We asked at which biaxial strain in the (0001) plane the minimum direct gap of LiNbO2 (P6_3/mmc) reaches 2.28 eV, to within 0.01 eV, and answered this with G0W0@PBEsol calculations in VASP. Before these calculations, the structures were relaxed with a different method, PBEsol. The setting can take only the values 0, +1, +2 and +3 %, and no other values were available for the calculations.

We started at 0 %, which gives 2.43 eV.

Because the first run was made at an extreme setting and its value came out too high, the search can move in one direction only. With +1 %, the result is 2.35 eV.

A straight line through the last two runs reaches the target at about +1.9 %. The nearest available setting is +2 %, which gives 2.28 eV.

This is within the tolerance of the target, and the search ends here.